# Adjusting the minimum direct gap of Li3Bi (Fm-3m) by biaxial strain in the (001) plane

We want to find the biaxial strain in the (001) plane at which the minimum direct gap of Li3Bi (Fm-3m) comes to 0.986 eV, to within 0.008 eV, and use PBEsol calculations in VASP 6.6.1 for this purpose. The calculations can only be run at the following settings: -1.2, 0, +1.2 and +2.4 %.

A first calculation at +1.2 % yields 1.053 eV. That is too high, and a single run does not show which way to move, so a second run follows at -1.2 %. It gives 1.152 eV.

The linear estimate from the last two runs is about +2.8 %. The nearest available setting is +2.4 %, and there the value is 0.988 eV. The result therefore meets the target of 0.986 eV within the tolerance, and we end the search.